For V4AgBiO12 (P-1), the strain along [010] under uniaxial stress is varied until the calculated mean nearest-neighbour distance equals 1.777 Å within 0.001 Å. All runs use PET-OMAD-S in UPET 0.3.1. Calculations are available only at the settings -1.5, 0, +1.5 and +3 %.

The first run, at 0 %, gives 1.771 Å. It is established that stretching a crystal usually moves its atoms apart. Since the value so far is too low, the search moved to +1.5 %, where the calculation gave 1.774 Å. A linear estimate from the last two results places the target near +3.0 %. The closest setting that can be used is +3 %, and it yields 1.777 Å. The result at +3 %, 1.777 Å, agrees with 1.777 Å within the tolerance, and the search stops after three runs.